In this exercise we search among 13 crystals of four elements for one whose formation energy is -1.1667 eV/atom within 0.1000 eV/atom. Each candidate is calculated in turn with PET-MAD-S 1.6+D3(BJ) in UPET 0.3.1. The table below gives the mean atomic mass of each candidate, which is known in advance.

```
candidate,structure,mean atomic mass (u)
LiAuIBr,P3m1,102.68
Mg6Te4SeS,C222,63.94
Na4SrSe2F2,P4/mmm,41.72
In3TeSeS,Cm,97.18
Hf4PtSe2S8,Cm,88.23
In2Ag2TeSe3,C2,101.24
Li2Al2TeSe3,C2,54.04
Y3Sc2InN6,Pm,46.29
LiAgSb2F12,R-3m,36.64
KAlAgF5,Pmmm,33.62
GeSnTe3S,P1,101.03
Bi2Sb2Te3S3,Cm,114.05
Sr2SnPbF8,P4mm,54.43
```

Among crystals of four elements, earlier results show that a higher mean atomic mass mostly goes with a higher formation energy. This trend helps us decide which candidate to try next.

The first candidate is Na4SrSe2F2, and its formation energy comes out as -1.9860 eV/atom. Since the result is too low, we choose Mg6Te4SeS, whose mean atomic mass of 63.94 u is higher. The calculation gives -1.2135 eV/atom. With this result the search ends, since the crystal matches the target of -1.1667 eV/atom.